The aim is to find the pressure at which In2NiAg (P3m1) has a volume per atom of 17.751 Å³, within 0.100 Å³. Method: PET-OMAD-S in UPET 0.3.1. The search is limited to 0, 4, 8, 12 and 16 GPa, as runs at other settings are not possible.

The first run, at 0 GPa, gives 18.541 Å³. The current value is too high. It is known that pressure lowers the volume per atom. This points to 8 GPa, and the run there gives 17.053 Å³.

A straight line through the last two runs reaches the target at about 4.2 GPa. The nearest available setting is 4 GPa, which gives 17.696 Å³. This is within the tolerance of the target, so the search ends.